The aim is a shear modulus of 116 GPa (within 4 GPa) among 15 crystals of two elements. PET-OMAD-S calculations in UPET 0.3.1 treat one candidate at a time.

Earlier calculations give the mean nearest-neighbour distance of each candidate, as listed below.

```
candidate            mean nearest-neighbour distance (Å)
NiIr3 (P-6m2)                                       2.60
PtSn2 (fluorite)                                    2.79
Be5Co (F-43m)                                       2.14
RbSb2 (cubic Laves)                                 3.41
Zr3Hg (Pm-3n)                                       2.84
Re5As4 (I4/m)                                       2.49
Ta3Ge (Pm-3n)                                       2.63
PdSi (CsCl type)                                    2.62
YAg (CsCl type)                                     3.10
TaMo3 (Fm-3m)                                       2.74
Ti3Ga (P6_3/mmc)                                    2.76
TiAl4 (I4/mmm)                                      2.80
RuSi (CsCl type)                                    2.52
PdSe (rock salt)                                    2.60
HfCu (R-3m)                                         2.76
```

Earlier results for crystals of two elements indicate that those with a larger mean nearest-neighbour distance mostly have a lower shear modulus, which is used to guide the search.

Starting with Ta3Ge yields 80 GPa. Since the value is too low, Re5As4 is tried next, having a smaller mean nearest-neighbour distance of 2.49 Å. It yields 55 GPa. Against expectation, Re5As4 moves the result away from the target, so more than mean nearest-neighbour distance is at work. The search proceeds. Next is Be5Co, whose mean nearest-neighbour distance of 2.14 Å is smaller. Its result is 116 GPa. This crystal is the one sought, and the search ends after three runs.